Finding a crystal with a set elastic constant C33 among crystals of space group P-3m1

Among 12 crystals of space group P-3m1, one with an elastic constant C33 of 342 GPa is sought. The tolerance is 10 GPa. Candidates are calculated one after another with MACE-MPA-0+D3(BJ) in MACE 0.3.16.

The following table gives the volume per atom of each candidate. The values come from earlier calculations.

| candidate | volume per atom (Å³) |
|---|---|
| Al2CdSnO6 | 11.6 |
| SrCa2Se3 | 27.0 |
| Sc2GaInO6 | 12.4 |
| BaSr2Ti3O9 | 12.3 |
| LaSc2N3 | 13.2 |
| ZrHf4Ti3S16 | 20.8 |
| LaYAl2O6 | 12.6 |
| SiSn4Se10 | 24.8 |
| Sc2CdSnO6 | 13.2 |
| SrCa2S3 | 23.9 |
| SrCa2Te3 | 32.8 |
| Cs2ScCoBr6 | 32.0 |

Within crystals of space group P-3m1, the elastic constant C33 is mostly lower where the volume per atom is larger. This rule from earlier results directs the search.

Candidate 1 is ZrHf4Ti3S16, with an elastic constant C33 of 36 GPa.

The result is too low. So the search turns to a smaller volume per atom. The choice is BaSr2Ti3O9, at 12.3 Å³. Its result is 335 GPa.

The target of 342 GPa is reached within the tolerance. This crystal is the answer, found after two runs.